# A target effective electron mass among crystals that contain magnesium

PBE calculations in GPAW 26.7.0 are run on 11 crystals that contain magnesium, one at a time, until one shows an effective electron mass of 0.122 mₑ within 0.008 mₑ.

Earlier calculations give the band gap of each candidate:

| candidate | structure | band gap (eV) |
|---|---|---|
| MgCdSiGeO6 | R3 | 2.82 |
| MgZnPI | P3m1 | 0.85 |
| Mg2HfTiO6 | P4/mmm | 0.63 |
| BaSrCaMgSn2O8 | P3m1 | 2.14 |
| SrMg2N2 | P-3m1 | 1.73 |
| MgZn2Se3 | Pmm2 | 1.52 |
| CsRbMg2Br6 | P-6m2 | 3.93 |
| Mg3Zn3Cd2O8 | P3m1 | 0.68 |
| Mg3Zn2CdSe3S3 | Cm | 1.66 |
| MgGa2Se4 | I-42m | 1.11 |
| MgZnHgTe3 | P3m1 | 0.42 |

Among crystals that contain magnesium, a larger band gap has mostly gone with a larger effective electron mass in earlier results, and the search uses this.

The first calculation, for MgZnHgTe3, gives an effective electron mass of 0.051 mₑ.

To raise the value, the next choice has a larger band gap: MgZn2Se3, with 1.52 eV, giving 0.126 mₑ.

That matches the target of 0.122 mₑ, and the search among the crystals stops here.